Using PBEsol in VASP, we look for the pressure at which AlB3P2N2 (R3m) has a minimum direct gap of 0.93 eV, give or take 0.01 eV. Runs are limited to 0, 3, 6 and 9 GPa, and no other setting can be chosen.

A first run at 9 GPa yields 1.07 eV. With the first result too high and the first setting already at the edge of the range, there is only one direction left to search. Running 3 GPa next gives 0.98 eV. Fitting a straight line to the last two runs places the target at about -0.3 GPa. We take 0 GPa, the nearest available setting, which yields 0.93 eV. Since this is close enough to 0.93 eV, within the tolerance, no further runs are needed. The search took three runs in total.